Among 10 crystals that contain zinc, we look for one with a band gap of 0.91 eV, within 0.03 eV. Each candidate is calculated in turn, using PBEsol in Quantum ESPRESSO 7.5. The crystal structures had been relaxed beforehand with a different method, PBE.

The table below gives the known mean atomic mass of each candidate.

```
candidate,mean atomic mass (u)
ZnGaHgAs2 (P2/m),97.11
ZnO (P4_2/mnm),40.69
MgZnS2 (Pmc2_1),38.45
Zn2CdSeS2 (I-4m2),64.38
ZnCdSnPb2Se5 (Cm),110.58
ZnIn2O4 (spinel),51.29
Zn3CdSe4 (P3m1),78.05
ZnCr2O4 (spinel),33.34
Zn5PbSe3S3 (P3m1),72.27
Zn3Pb3TeSe3S2 (P31m),103.86
```

We choose with a rule drawn from earlier results for crystals that contain zinc: a higher mean atomic mass mostly means a smaller band gap. Our first choice is ZnO. Its band gap is 0.67 eV. To bring the value up, we pick ZnCr2O4, whose mean atomic mass of 33.34 u is lower. This yields 0.90 eV. That matches 0.91 eV within the tolerance, so this crystal is the one sought, found after two runs.